The aim is to find, among 12 crystals that contain magnesium, one whose maximum zone-centre phonon frequency without LO shift comes to 282.01 cm⁻¹, within 10.00 cm⁻¹. I ran WC in SIESTA for one candidate at a time. Here are the candidates with their bulk modulus, as found in earlier calculations:

```
candidate          bulk modulus (GPa)
LuMg2 (P6_3/mmc)                 39.0
MgZnSe2 (Pmn2_1)                 55.1
MgPd (P4/mmm)                   103.5
MgZnO2 (Pmn2_1)                 109.6
Mg5Cd3Se8 (P222)                 53.0
Mg3SO2 (P-3m1)                  115.7
Mg2HgTe2Se (P3m1)                41.5
MgZn2Se3 (I-4m2)                 56.0
MgAlSi (P4/nmm)                  65.1
MgZr (CsCl type)                 77.1
Mg3HgF8 (C2/m)                   72.8
MgHgTe2 (P3m1)                   38.1
```

For crystals that contain magnesium, the earlier data suggest a pattern: the bulk modulus and the maximum zone-centre phonon frequency without LO shift mostly rise together. So when I needed a higher maximum zone-centre phonon frequency without LO shift, I looked at candidates with a higher bulk modulus.

1. I started with Mg3SO2, whose maximum zone-centre phonon frequency without LO shift came out as 538.42 cm⁻¹.
2. The result was above the target, so the next run was MgZn2Se3, with its lower bulk modulus of 56.0 GPa. It gave 328.20 cm⁻¹.
3. A linear estimate from the last two results points to a bulk modulus of about 42.9 GPa. Among those left, Mg2HgTe2Se with 41.5 GPa comes closest, and its result was 273.25 cm⁻¹.

The value is close enough to 282.01 cm⁻¹, so this crystal is the one I wanted, found after three runs.